**Searching crystals of four elements for a target formation energy**

Using PBEsol in VASP, the formation energy was computed candidate by candidate to find, among 12 crystals of four elements, one at -2.90 eV/atom within 0.09 eV/atom. Earlier calculations had provided the mean nearest-neighbour distance for every candidate, as summarised in the following table.

```
candidate    structure  mean nearest-neighbour distance (Å)
Nb2WCN2             Pm                                2.074
Zn2HgSeS2         P3m1                                2.388
BaCdPF          P4/nmm                                2.652
La2ZnSi2Pb        Imm2                                2.691
NaZr2BiO6       P4/mmm                                2.208
Mg4PbBi2P2      P4/mmm                                2.689
Cs2Sn2Pb2O7        P-3                                2.172
Ti3Ta2CuPt4       P4mm                                2.745
Al3CoNiRh         P3m1                                2.476
NaLaTa2O6        Fm-3m                                2.161
Mg5Zn3Se4S4         Cm                                2.432
TiVMnFe           P4mm                                2.470
```

Candidates were chosen according to earlier findings for crystals of four elements, in which a larger mean nearest-neighbour distance mostly accompanied a higher formation energy. First, -1.07 eV/atom was obtained for Mg5Zn3Se4S4. The value lay above the target, and the search moved to a smaller mean nearest-neighbour distance. The candidate NaLaTa2O6, with a mean nearest-neighbour distance of 2.161 Å, gave -2.85 eV/atom. This crystal was accordingly the one sought, and no further candidates were examined after two runs.